For BaPCl (Cc), we search for the biaxial strain in the (001) plane that brings the band gap to 0.583 eV within 0.005 eV. Each run is a PBEsol calculation in VASP 6.6.1. Keep in mind that calculations can be run only at -3, -2, -1 and 0 %, so the answer has to be one of these settings.

We start at 0 % and obtain 0.618 eV.
Because the first run already sat at the end of the range and came out too high, every remaining setting lies on one side of it. We therefore continued with -2 % and obtained 0.554 eV.
From the last two runs, a linear estimate gives about -1.1 %. At -1 %, the nearest available setting, the result is 0.585 eV.
Since this is within the tolerance, we stop here.